Finding the biaxial strain in its plane that gives SnS2 (single layer) a chosen electron affinity

The biaxial strain in its plane is adjusted until the electron affinity of SnS2 (single layer) lies within 0.010 eV of 5.480 eV. Each run uses LDA as implemented in GPAW. The calculations are available only at the following settings: 0, +1.5, +3 and +4.5 %.

At 0 %, the result is 5.404 eV.

The first run was made at an extreme setting. Its result was too low. This left only the settings on one side as candidates. The next choice was +3 %, which gave 5.552 eV.

The last two runs suggest, by a linear estimate, a setting of about +1.5 %. The closest available one is +1.5 %. It gives 5.483 eV.

This result lies within the tolerance, so the search ends here.